Searching crystals that contain tellurium for a target band gap

The aim was to identify which of 16 crystals that contain tellurium had a band gap of 1.303 eV within 0.050 eV. Candidates were calculated one after the other with HSE06@PBE in GPAW 26.7.0. All calculations used structures previously relaxed with PBE+D3(BJ). Each candidate is listed below together with its known mean atomic mass.

\begin{tabular}{lrr}
\hline
candidate & structure & mean atomic mass (u) \\
\hline
Bi3SbTe3Se2S & Cm & 132.15 \\
TeI2 & rutile & 127.13 \\
Bi4Sb4Te5SeS6 & Pm & 111.61 \\
Ga6TeSe2S3 & Cm & 66.67 \\
InSbTeSe2 & R3m & 104.42 \\
ZrHfTeO3 & Pmm2 & 74.22 \\
Na4SrTe2F2 & P4/mmm & 52.53 \\
WMo3Te2Se3S3 & Pm & 88.33 \\
W2TeS3 & Pmc2\_1 & 98.58 \\
Mo2Te2SeS & P3m1 & 93.02 \\
Al8Te3Se3S2 & P3m1 & 56.23 \\
Bi2Sb2Te5Se & Cm & 137.85 \\
GaIn3Te4 & P3m1 & 115.57 \\
In8TeSe6S & R3m & 97.00 \\
TeO3 & C2/m & 43.90 \\
W2Mo2TeSe7 & P3m1 & 103.33 \\
\hline
\end{tabular}

Earlier results for crystals that contain tellurium showed that those with a higher mean atomic mass mostly had a smaller band gap. This trend guided the choice of candidates.

First, 0.932 eV was obtained for Bi4Sb4Te5SeS6. Since the value fell short of the target, the next candidate was chosen with a lower mean atomic mass. The calculation for In8TeSe6S (97.00 u) yielded 0.903 eV. The value for In8TeSe6S did not follow the rule of thumb and lay further from the target. The mean atomic mass alone thus did not decide the outcome, and the search proceeded. Since the value fell short of the target, the next candidate was chosen with a lower mean atomic mass. The calculation for ZrHfTeO3 (74.22 u) yielded 1.126 eV. From a straight line through the two latest results, the target was expected near a mean atomic mass of 56.14 u. We therefore calculated Al8Te3Se3S2, with 56.23 u, and obtained 1.311 eV. The search among crystals ended here, as this candidate matched the target within the tolerance.